The minimum direct gap of GaIn2P3 (I-4m2) as a function of biaxial strain in the (110) plane: work so far

Using TASK in GPAW 26.7.0, we search for the biaxial strain in the (110) plane that brings the minimum direct gap of GaIn2P3 (I-4m2) to 1.946 eV, accepting any result within 0.005 eV. Before these calculations, the structures had already been relaxed with PBEsol. Only the settings -3, -2, -1 and 0 % are available for runs.

The first run, at 0 %, gives 1.993 eV.

The first run already used the setting at the end of the range, and its value came out too high. Only settings on one side remain, so the next run used -1 %, which gave 1.981 eV.

The change went the right way but fell short. Moving on to -2 % gives 1.948 eV.

This lies close enough to the target value of 1.946 eV, so no further runs are needed.